# Tuning the minimum direct gap of Al4Sb3P (P-43m) by strain along [111] under uniaxial stress

We seek the strain along [111] under uniaxial stress that brings the minimum direct gap of Al4Sb3P (P-43m) to 0.857 eV. The tolerance is 0.006 eV. Calculations use PBEsol in FLEUR. Calculations are available only at 0, +1, +2 and +3 %.

The search begins at 0 %, with a result of 0.881 eV. The search began at an end of the available settings. That result exceeds the target. The next candidate is +1 %, on the only side left. It yields 0.854 eV. This value is close enough to 0.857 eV. The search is complete after two runs.